Among 14 crystals of 5 elements, we seek one with a band gap of 2.84 eV within 0.20 eV. The band gap is calculated for one candidate at a time with r2SCAN in GPAW 26.7.0.

The following table gives the known mean atomic mass for all candidates.

| candidate | structure | mean atomic mass (u) |
|---|---|---|
| Al4NiCuRhRu | Pmm2 | 54.27 |
| Mg2ZnCd3Te2Se4 | Cm | 85.19 |
| Y4HfTi2SnO14 | C2/m | 44.21 |
| BaSrHfSnO6 | R-3m | 61.81 |
| BaSrHfTiO6 | Pmmm | 54.73 |
| ZrTiSnPb3O9 | Cm | 68.23 |
| Cs2InAgClF5 | I4mm | 61.90 |
| Ti2TaNbCu2Ru2 | Pmmm | 87.35 |
| In2CdSnAs3P | Cc | 89.56 |
| CsKGeH6O6 | R3 | 23.11 |
| BaAg2GeSe2S2 | Fmm2 | 80.97 |
| ScHfVW2Mo | Cm | 123.00 |
| Ba3SrCa2Mo2O12 | P-4m2 | 48.18 |
| BaSrZrHfO6 | C2/c | 59.07 |

As earlier results for crystals of 5 elements show, candidates whose mean atomic mass is higher usually have a band gap that is smaller. The search is steered by this trend.

We begin with BaSrZrHfO6, for which the band gap comes out as 4.13 eV. With the result too high, BaAg2GeSe2S2 is selected for its higher mean atomic mass (80.97 u). Its calculated value is 0.68 eV. From a straight line through the last two results, a mean atomic mass of about 67.26 u is expected to meet the target. The remaining candidate nearest to this is ZrTiSnPb3O9, at 68.23 u, giving 3.02 eV. This crystal is therefore the one sought, and the search ends after three runs.